Volume per atom of Nb3Ga3N8 (Pm) as a function of share of Ga replaced by Al

Calculations with rev-vdW-DF2 in CP2K 2026.2 are used to find the share of Ga replaced by Al at which Nb3Ga3N8 (Pm) has a volume per atom of 13.92 Å³, within 0.03 Å³. No settings other than 0, 33.3, 66.7 and 100 % can be used for runs.

A value of 13.81 Å³ results from the initial run at 66.7 %. The value falls short of the target. Since the direction is not known from a single run, a second run is made at 100 %, giving 13.53 Å³. The search is reversed after a step in the wrong direction, and 33.3 % is calculated next, giving 13.94 Å³. With this, 13.92 Å³ is reached within the tolerance, and no further setting is tried.

The runs described above are collected in the following table in chronological order.

```
share replaced (%)  volume per atom (Å³)
66.7                               13.81
100                                13.53
33.3                               13.94
```